My question here is simple: what share of Rh replaced by Ni brings the lattice parameter b of Rh3Te4 (C2/m) to 3.9931 Å, give or take 0.0030 Å? To find out, I ran PBEsol calculations in VASP. Only the following settings could be computed: 0, 33.3, 66.7 and 100 %.

My first run, at 100 %, gives 3.9354 Å.

Because I had started at an extreme setting and fallen short, there was only one direction left to go. I moved to 66.7 % and obtained 3.9780 Å.

I moved the right way but fell short, so next came 0 %, which gives 3.9995 Å.

The linear estimate from the last two runs is about 20 %. The nearest setting I can use is 33.3 %, which gives 3.9925 Å.

Since this is within the tolerance, there was no need for another run.